## Selection among lithium-doped crystals that contain selenium by substitution energy

The target is a substitution energy of -2.39 eV, within 0.07 eV. The candidates are 8 lithium-doped crystals that contain selenium. One candidate at a time is calculated with PBEsol in VASP.

Earlier calculations provide the distance to the site's neighbours for all candidates. The table gives them.

```
candidate    crystal structure                      defect  mean distance to neighbours (Å)
Zn2Cd2SeS3                P3m1  Li-doped, cell of 32 atoms                           2.4195
Zn2CdSeS2                 P3m1  Li-doped, cell of 24 atoms                           2.4081
Cu3Ag2Se4                P-43m  Li-doped, cell of 36 atoms                           2.3386
MgCd4Te2Se3                 Cm  Li-doped, cell of 30 atoms                           2.5810
NaMo3Se3                P6_3/m  Li-doped, cell of 28 atoms                           3.3583
Mg3Te2Se                  Imm2  Li-doped, cell of 30 atoms                           2.6704
ZnCd3SeS3                   Pm  Li-doped, cell of 32 atoms                           2.4502
Cu3Se2                 P-42_1m  Li-doped, cell of 30 atoms                           2.5477
```

For lithium-doped crystals that contain selenium, the distance to the site's neighbours and the substitution energy tend to rise together. A larger distance to the site's neighbours usually means a higher substitution energy. The search uses this pattern.

Candidate one is Li-doped Mg3Te2Se. The calculated value is 1.20 eV. This is above the target. The next candidate should have a smaller distance to the site's neighbours. The choice is Li-doped Cu3Ag2Se4 (2.3386 Å), which gives -2.42 eV. The crystal matches the target within the tolerance. No further candidates are needed.